Here is the search for a maximum zone-centre phonon frequency without LO shift of 397 cm⁻¹, within 10 cm⁻¹, among 11 crystals with the rock-salt structure. The maximum zone-centre phonon frequency without LO shift was calculated for one candidate at a time, with PBE in Quantum ESPRESSO. Here are the mean nearest-neighbour distances of the candidates, as known from previous calculations:

| candidate | mean nearest-neighbour distance (Å) |
|---|---|
| CsCl | 3.5344 |
| TiSi | 2.5459 |
| LaBi | 3.3306 |
| VO | 2.0900 |
| BiTe | 3.2464 |
| TiB | 2.2652 |
| InSe | 2.9596 |
| YBi | 3.1631 |
| ScBi | 3.0122 |
| BaSe | 3.3329 |
| MgSe | 2.7542 |

For crystals with the rock-salt structure, previous results suggest that where the mean nearest-neighbour distance is larger, the maximum zone-centre phonon frequency without LO shift is mostly lower. I let that guide the search.

ScBi was calculated first and gave a maximum zone-centre phonon frequency without LO shift of 184 cm⁻¹.

That is too low, so the next candidate had a smaller mean nearest-neighbour distance: TiB, at 2.2652 Å. It gave 519 cm⁻¹.

A linear estimate from the last two points suggests a mean nearest-neighbour distance of roughly 2.5372 Å. The closest remaining candidate is TiSi at 2.5459 Å, which gave 393 cm⁻¹.

So this is the crystal in question, and the search ended after three runs.